## The volume per atom of KCuMoN2 (P-4m2) as a function of strain along [100] under uniaxial stress

The question considered here is the strain along [100] under uniaxial stress at which KCuMoN2 (P-4m2) attains a volume per atom of 16.70 Å³, with a tolerance of 0.01 Å³. Calculations with PBE, carried out in GPAW, are used to answer it. Calculations are available only at -1.5, -1, -0.5 and 0 %.

The first run, at 0 %, gives 16.77 Å³. The value obtained so far is too high. Since stretching a crystal usually gives it more volume, the next setting is -0.5 %, which gives 16.74 Å³.

On a linear estimate from the last two points, the target would be met at about -1.17 %. A run at -1 %, the nearest setting available, gives 16.70 Å³. With this result inside the tolerance, the search is complete after three runs.